**Finding the biaxial strain in the (110) plane at which Cr2FeRuN (P4/mmm) reaches a given density of states near the Fermi level**

The task is to find the biaxial strain in the (110) plane at which Cr2FeRuN (P4/mmm) has a density of states near the Fermi level of 1.182 states/eV per atom, within 0.005 states/eV per atom, using PBEsol in VASP. Calculations are available only at the following settings: -1, 0, +1 and +2 %.

At 0 %, the first run yields 1.191 states/eV per atom. The value is too high. With only one run the direction is unknown, so a second run follows at −1 %, giving 1.166 states/eV per atom. The target of 1.182 states/eV per atom falls between the results for −1 % and 0 %, which are neighbours among the available settings. Neither result is within the tolerance, so the search ends without a match. The nearest value, 1.191 states/eV per atom, comes from 0 %, and linear interpolation places the target at about −0.4 %.